**Identification of a crystal with a specified density among crystals that contain magnesium**

A density of 4.60 g/cm³, within 0.10 g/cm³, is to be found among 11 crystals that contain magnesium. Calculations with PBEsol in VASP 6.6.1 are carried out for one candidate at a time. Values of the mean atomic mass, known beforehand for every candidate, are collected in the following table.

```
candidate            mean atomic mass (u)
Mg2Cd2HgSe5 (R3m)                    86.9
MgTi4ZnS8 (F-43m)                    38.4
MgZnCd4N4 (P4/nmm)                   59.5
Mg3Zn3Cd2Se8 (Cmm2)                  70.4
MgScAu2 (Heusler)                   115.8
MgAg2GeSe4 (Aem2)                    78.6
Mg4ZrGeO8 (I-4)                      27.8
Mg6CuAu (P4/mmm)                     50.8
Mg6SbAs3 (R-3m)                      49.2
Mg2HgC3N6 (C2/m)                     30.8
Mg3CdCu8 (P-4m2)                     57.8
```

In earlier results for crystals that contain magnesium, the density mostly rises with the mean atomic mass, a higher mean atomic mass going with a higher density. This trend guides the selection.

1. The first candidate is Mg2Cd2HgSe5, for which a density of 5.24 g/cm³ is obtained.
2. Since the value exceeds the target, a candidate with a lower mean atomic mass is chosen, namely MgAg2GeSe4 (78.6 u). The calculation yields 5.12 g/cm³.
3. A straight line through the last two points meets the target at a mean atomic mass of about 42.6 u. The candidate nearest to this among those left is MgTi4ZnS8 (38.4 u), which gives 3.47 g/cm³.
4. From a straight line through the two most recent results, a mean atomic mass of about 65.9 u is expected to meet the target. The next candidate is Mg3Zn3Cd2Se8, whose mean atomic mass of 70.4 u comes closest, and the result is 4.64 g/cm³.

After four runs, Mg3Zn3Cd2Se8 is found to meet the target, with 4.64 g/cm³.